# Finding the biaxial strain in the (0001) plane that gives InHg (R-3m) a chosen Fermi velocity

Our question: at what biaxial strain in the (0001) plane does the Fermi velocity of InHg (R-3m) reach 11.874 ×10⁵ m/s, within 0.009 ×10⁵ m/s? We answer it with revPBE calculations in Elk 10.4.9. A note on structures. These were relaxed with PBE before the calculations here. We can only run the calculation at a fixed set of settings. These are 0, +1, +2 and +3 %.

Our starting point is +3 %. There the value is 11.479 ×10⁵ m/s.

We started at the extreme setting. The value was too low. So we can only move in one direction, and +1 % comes next. It gives 11.849 ×10⁵ m/s.

That step helped, but not enough. We take the next one in the same direction, to 0 %. It returns 11.871 ×10⁵ m/s.

That meets the tolerance. No further runs are needed.